Which of the crystals that contain mercury came closest to the wanted Debye temperature

Which of 13 crystals that contain mercury had a Debye temperature of 172.88 K, within 2.00 K? To find out, we calculated the Debye temperature of one candidate at a time, using PET-OMat-S in UPET.

The table below lists the mean atomic mass of each candidate, which was already known before the search.

| candidate | structure | mean atomic mass (u) |
|---|---|---|
| Mn2HgSn | Pmmm | 107.3 |
| HgPb2Te3 | Imm2 | 166.3 |
| Mg2Hg6Te6SeS | R3m | 133.0 |
| MgHgSe2 | P3m1 | 95.7 |
| Cd2HgTe2Se | I-4m2 | 126.6 |
| Zn3Cd4HgTe8 | C2 | 116.7 |
| CdHg4S5 | P3m1 | 107.5 |
| Ni4HgGe | P-6m2 | 84.7 |
| Hg2Re2O7 | Fd-3m | 80.5 |
| CuAgHgGeS4 | Ama2 | 71.6 |
| MnHgTe2 | R3m | 127.7 |
| ZnHg5Se5S | Pm | 124.6 |
| Hg4Te2SeS | P4/mmm | 146.1 |

Our choice was guided by earlier results for crystals that contain mercury. In those, a higher mean atomic mass had mostly come with a lower Debye temperature.

The search started with Hg4Te2SeS. The calculation gave 157.60 K. We were below the target. Following the rule of thumb, we tried Mg2Hg6Te6SeS, whose mean atomic mass of 133.0 u is lower. The result was 146.02 K. The result for Mg2Hg6Te6SeS moved away from the target, against the rule of thumb. So the mean atomic mass was not all that mattered. We continued the search. Since the value was too low, the next candidate needed a lower mean atomic mass. We took ZnHg5Se5S (124.6 u), which gave 161.22 K. From a linear estimate through the last two points, the target lay near a mean atomic mass of 118.2 u. The nearest candidate left was Zn3Cd4HgTe8, with 116.7 u. Its result was 173.06 K. That was close enough, and we had found the crystal we were after.